Which of 11 crystals that contain cadmium has a formation energy of -0.7666 eV/atom, within 0.0600 eV/atom? We calculate the formation energy candidate by candidate with WC in SIESTA 5.4.2.

The following table gives the volume per atom of the candidates, as obtained in earlier calculations.

```
candidate   structure  volume per atom (Å³)
Mg3CdSe4           Cm                27.328
ScCdS2Cl         P2/m                22.208
Cd7Te5SeS          Cm                31.360
Cd5Se2S3         R-3m                20.997
Cd3TeSe2         Immm                24.267
CdCoSb4        P2_1/c                23.425
Mg3CdSe2S2         Pm                25.427
MgZn2CdO4          Pm                12.962
Cd2SiGeAs4        I-4                24.809
ZnCdSiO4         Imma                11.013
Cd3Hg2SeS4        R3m                26.167
```

Earlier results indicate that, among crystals that contain cadmium, the formation energy is mostly higher when the volume per atom is larger. We let this guide the search.

The search opens with ScCdS2Cl. Its formation energy is -1.2423 eV/atom. The result lies below the target. We move to a larger volume per atom and choose Mg3CdSe4 (27.328 Å³), which yields -1.1031 eV/atom. This is too low, so we take a crystal with a larger volume per atom next: Cd7Te5SeS, whose volume per atom is 31.360 Å³. It gives -0.3355 eV/atom. We end the search after three runs with no crystal found. Applied to the values obtained, the rule that guides the search requires a volume per atom between 27.328 Å³ and 31.360 Å³. All untried candidates lie outside this window. The closest value is Mg3CdSe4's, -1.1031 eV/atom.